At which pressure does the band gap of ZnGeO3 (R-3) reach 4.27 eV, within 0.01 eV? Calculations with HSE06@PBE in GPAW can answer this. A separate method, PBEsol, was used earlier to relax the crystal structures. Runs were possible at a fixed set of settings only. These were 0, 1.5, 3 and 4.5 GPa.

The search begins at 1.5 GPa, with a result of 4.35 eV. That is too high. One run does not show which way to go, so we try 0 GPa. It gives 4.27 eV. That meets the target of 4.27 eV, so the search is over.